# TiO2 (I4_1/amd): minimum optical phonon frequency controlled by biaxial strain in the (100) plane

For TiO2 (I4_1/amd), the biaxial strain in the (100) plane is sought at which the minimum optical phonon frequency comes to 127.8 cm⁻¹ (within 3.0 cm⁻¹). The runs use PBEsol in Quantum ESPRESSO. Runs are possible only at the following settings: -3, -2, -1 and 0 %.

The first run, at -3 %, gives 61.7 cm⁻¹. With the first run at the edge of the range already too low, the remaining candidates all lie on one side. The next is -2 %, with 106.1 cm⁻¹.

The step helped but did not reach the target. A run further on, at -1 %, yields 126.1 cm⁻¹. The result is close enough to 127.8 cm⁻¹, and the search is complete after three runs.